### Band gap of MgZn2O3 (Cm) tuned by biaxial strain in the (010) plane

Aim of this series: the biaxial strain in the (010) plane giving MgZn2O3 (Cm) a band gap of 1.431 eV within 0.007 eV, found from runs with PBE in ABINIT 10.8.3. Only the settings -1, 0, +1 and +2 % were available for runs.

Started at 0 %. Result: 1.413 eV. Too low. With only one point the direction was not known, so a second run followed at +1 %, giving 1.351 eV. Since the last step had gone the wrong way, a run on the other side, at −1 %, was made next. It gave 1.432 eV. The search ended here, since the result was inside the tolerance. Total: three runs.